**Choice of a crystal with a prescribed electron affinity from films that contain lithium**

This section looks among 14 films that contain lithium for one whose electron affinity lies within 0.100 eV of 1.420 eV. Each candidate was calculated in turn with PBEsol in GPAW. The geometry of each crystal comes from a prior relaxation with PBE.

I list below the band gap of the candidates, as known from earlier calculations.

```
candidate       crystal structure                     film  band gap (eV)
LiO2(001)                    Pnnm                    5.3 Å           0.36
LiYNCl(11-20)                 R3m                    7.0 Å           2.03
Li2BrCl(110)               P4/mmm                   21.4 Å           5.33
LiSi2N3(110)               Cmc2_1                    4.6 Å           3.25
LiAg3Cl4(100)                C2/m                    6.4 Å           1.94
Li2SnN2(10-11)              P-3m1                    7.6 Å           1.20
LiMgP(10-10)                P-62m                   11.3 Å           0.55
LiNbS3(11-20)                 R3c                    6.3 Å           1.11
LiNO2(100)                   Imm2                    9.9 Å           2.57
LiBeAs(100)                     –   9 Å, Li at the surface           1.05
NaLiSe(110)                     –  10 Å, Li at the surface           2.23
LiCl(10-10)                     –  14 Å, Cl at the surface           5.67
LiCuO(110)                 I4/mmm                   12.0 Å           1.59
Li4Cl3F(10-10)                  –   14 Å, F at the surface           5.70
```

In earlier results for films that contain lithium, those with a larger band gap mostly had a smaller electron affinity. I relied on this when choosing the next candidate.

A first calculation for LiCuO(110) gave 2.393 eV.

This is too high, so I turned to a crystal with a larger band gap: LiSi2N3(110), whose band gap is 3.25 eV. It gave 1.990 eV.

I estimated the required band gap at about 5.60 eV with a straight line through the last two points. LiCl(10-10), at 5.67 eV, was the closest match left and gave 1.817 eV.

As the result was above the target, the next candidate needed a larger band gap. Li4Cl3F(10-10), with 5.70 eV, gave 1.341 eV.

That places the crystal within the tolerance, and the search among the candidates ended there.